Calculations with r2SCAN, done in VASP 6.6.1, are used to find the pressure at which the density of Sc3AlInN5 (R3m) comes to 5.247 g/cm³, within a tolerance of 0.007 g/cm³. For reference, the available settings are 0, 2, 4 and 6 GPa, and no others.

The first run, at 0 GPa, gives 5.199 g/cm³. A value that is too low calls for a change of setting, and pressure raises the density. The next choice is 4 GPa, with a result of 5.292 g/cm³. A straight line through the last two runs reaches the target at about 2.1 GPa. The nearest available setting is 2 GPa, which gives 5.246 g/cm³. That is close enough to the target of 5.247 g/cm³, and the search stops here.